Among 10 crystals that contain germanium, I looked for one with a band gap of 0.65 eV to within 0.04 eV, running G0W0@PBE in VASP on one candidate after the other. The crystal structures were relaxed with rVV10 beforehand, and these calculations use those geometries.

The table below gives the known mean atomic mass of each candidate.

| candidate | structure | mean atomic mass (u) |
|---|---|---|
| MgGe2SnO4 | P4mm | 44.03 |
| GeTe | wurtzite | 100.11 |
| GeS | R3m | 52.34 |
| GeTe | rock salt | 100.11 |
| Y2Ge2Te5 | P-3m1 | 106.79 |
| Ge2Sn2TeSe2S | Pm | 87.54 |
| SiGeP2 | P3m1 | 40.67 |
| GeSnSe2 | Pmn2_1 | 87.32 |
| Ge2Sb2Te5 | P-3m1 | 114.09 |
| GeTe | R3m | 100.11 |

The choice follows a trend seen in earlier results for crystals that contain germanium: those with a higher mean atomic mass mostly have a smaller band gap. The search begins with SiGeP2, which gives 1.53 eV. Too high. The next candidate is Ge2Sn2TeSe2S, whose mean atomic mass is higher at 87.54 u, and it gives 0.72 eV. To bring the value down, the next candidate has a higher mean atomic mass: GeTe (wurtzite) (100.11 u). The result is 0.63 eV. The value is acceptably close to 0.65 eV, which makes this crystal the answer.